## Which of the crystals of space group P6_3/mmc has the wanted mean nearest-neighbour distance?

This example searches 8 crystals of space group P6_3/mmc for a mean nearest-neighbour distance of 2.40 Å, within 0.03 Å. Using UPET with PET-MAD-S 1.6, we calculate the candidates one by one.

Each candidate's mean atomic mass is known in advance. The values are as follows.

| candidate | mean atomic mass (u) |
|---|---|
| Mg2In2O5 | 39.8 |
| LiCdSn | 79.4 |
| CaGa2 | 59.8 |
| MoN | 55.0 |
| IrSiGe | 97.6 |
| Ti3Pb | 87.7 |
| ZrTi3 | 58.7 |
| MoP2 | 52.6 |

For crystals of space group P6_3/mmc, a higher mean atomic mass has mostly gone together with a larger mean nearest-neighbour distance in earlier results. We use this to decide which candidate to try.

The search starts with ZrTi3, which gives 2.92 Å.

This is above the target. A lower mean atomic mass should help. MoP2 has a mean atomic mass of 52.6 u, and its result is 2.41 Å.

This crystal therefore meets the target, and the search stops after two runs.